Dependence of the mean nearest-neighbour distance of MgTe (wurtzite) on thickness of a film with (11-20) faces

The question is which thickness of a film with (11-20) faces brings the mean nearest-neighbour distance of MgTe (wurtzite) to 2.7304 Å, within 0.0007 Å. It is answered by PET-OMAD-S calculations carried out with UPET. Runs are available at 4.6, 6.8, 9.1 and 11.4 Å and at no intermediate or further settings.

The first calculation is done at 6.8 Å and gives 2.7345 Å.
Because the value is too high and one point does not give the direction, the next run is at 4.6 Å. The result is 2.7305 Å.
This is within the tolerance, so the search ends after two runs.